Which biaxial strain in the (010) plane brings the mean nearest-neighbour distance of CrMoB8 (C2/m) to 1.875 Å, within 0.003 Å? Calculations with PET-OMat-S, carried out in UPET, settle this. The settings open to calculation are 0, +1, +2 and +3 %.

The search starts at 0 %, where the value is 1.836 Å. The value so far is too low. It is known that stretching a crystal usually moves its atoms apart. The next setting is therefore +1 %, on the side this points to. It gives 1.855 Å. The last two runs define a straight line. It meets the target at roughly +2.1 %, so the next run is at +2 %. The value is 1.874 Å. This meets the target of 1.875 Å within the tolerance. The search stops after three runs.